### Finding the share of N replaced by As at which BN (zinc blende) reaches a target mean nearest-neighbour distance

For BN (zinc blende), which share of N replaced by As brings the mean nearest-neighbour distance to 1.8348 Å? We accept a result within 0.0200 Å. Calculations are done with PET-MAD-S 1.6, using UPET. The setting is limited to a fixed set. It can take 0, 25, 50, 75 and 100 %, and nothing in between.

The search begins at 100 %, where the value is 2.0718 Å.
The first run used the setting at one end of the range, and its value came out too high. Only settings on one side remain, so 50 % is next. It gives 1.7878 Å.
The runs at 50 % and 100 % lie on opposite sides of the target. A setting between them, 75 %, gives 1.8482 Å.
That is close enough to 1.8348 Å. We stop here.